GaNi2Cu2Ag3 (Pmmm): adjusting pressure to reach a target mean nearest-neighbour distance

We look for the pressure that brings the mean nearest-neighbour distance of GaNi2Cu2Ag3 (Pmmm) to 2.549 Å, within 0.002 Å, calculating each setting with PBEsol in SIESTA. We can only run the calculations at 0, 3, 6, 9 and 12 GPa.

The first run, at 3 GPa, gives 2.563 Å. So far the result is too high. We know that pressure usually brings the atoms closer together, so the next run uses 6 GPa. It gives 2.548 Å. The value lies within the tolerance of the target, so no further runs are needed. Interpolation between the runs puts the exact value of 2.549 Å at roughly 5.80 GPa.